At what strain along [110] under uniaxial stress does Sr2ZrRuO6 (P4/mbm) have a volume per atom of 12.42 Å³, within 0.01 Å³? This is determined by calculation, using LDA in VASP 6.6.1. Only the settings -1, 0, +1 and +2 % are available for calculation.

At 0 % the result is 12.36 Å³. With the current result too low, the search moves to +1 %, because stretching a crystal usually gives it more volume. The new value is 12.42 Å³. That is close enough to the target, and the search stops at this point.